Which of the crystals that contain antimony comes closest to a target effective electron mass

To find a crystal among 10 crystals that contain antimony with an effective electron mass of 0.08 mₑ (within 0.02 mₑ), I calculated candidates one at a time using PBEsol in VASP.

For each candidate, the band gap is available from earlier calculations:

```
candidate,structure,band gap (eV)
Al6SbAs5,Cm,0.97
Ga3InSbP3,Cm,0.40
Al6SbAs3P2,P31m,1.56
KSbO3,R-3,2.80
Cd2Si2SbAs3,C2,0.32
Al5BiSb4,R3m,0.87
YSb5O12,R-3m,3.12
Cs2KSbI6,Fm-3m,2.32
TaNb3Ru4Sb4,P-43m,0.30
Al2Ga2SbAsP2,P-4,0.92
```

For crystals that contain antimony, earlier results suggest that a larger band gap usually comes with a larger effective electron mass, so the choice follows that trend.

1. Starting with KSbO3, the result is 0.44 mₑ.
2. Too high. Moving to a smaller band gap, the next candidate is Al6SbAs3P2 at 1.56 eV, giving 0.30 mₑ.
3. Since the result is above the target, I picked Al2Ga2SbAsP2, with a smaller band gap of 0.92 eV, and got 0.15 mₑ.
4. From a linear estimate, the target should be near a band gap of 0.62 eV. Among the remaining crystals, Ga3InSbP3 (0.40 eV) is closest and gives 0.07 mₑ.

It falls within the tolerance, so the crystal has been found.